### Search over thickness of a film with (100) faces for a chosen mean nearest-neighbour distance in CrO2 (P4_2/mnm)

Runs with PBE in VASP are used to locate the thickness of a film with (100) faces at which the mean nearest-neighbour distance of CrO2 (P4_2/mnm) equals 1.8585 Å, within 0.0030 Å. Only the following settings are open for runs: 4.4, 6.7, 8.9 and 11.1 Å.

The first calculation, at 6.7 Å, yields 1.8388 Å. Below target. To find the direction, a second run at 8.9 Å: 1.8410 Å.

Right direction, too short a step. Run at 11.1 Å: 1.8572 Å. The target was 1.8585 Å, and this result is within tolerance. Done.